# ZrHfO4 (P2_1): finding the biaxial strain in the (010) plane that gives the wanted mean nearest-neighbour distance

This entry records a search over biaxial strain in the (010) plane for ZrHfO4 (P2_1). The target is a mean nearest-neighbour distance of 2.067 Å, within 0.002 Å, and each run is a PBEsol calculation in Quantum ESPRESSO. The available runs cover -1.5, 0, +1.5 and +3 % and nothing in between.

My first calculation is at 0 %. It gives 2.064 Å. With the value too low, I used what is known from physics: stretching a crystal usually moves its atoms apart. That pointed me to +1.5 %, and the run gave 2.073 Å. I found no setting that works. 0 % and +1.5 % are neighbouring settings, and the target of 2.067 Å lies between their results, but neither result is within the tolerance. The closer one is 0 %, at 2.064 Å. A straight line between the two results reaches the target at about +0.5 %.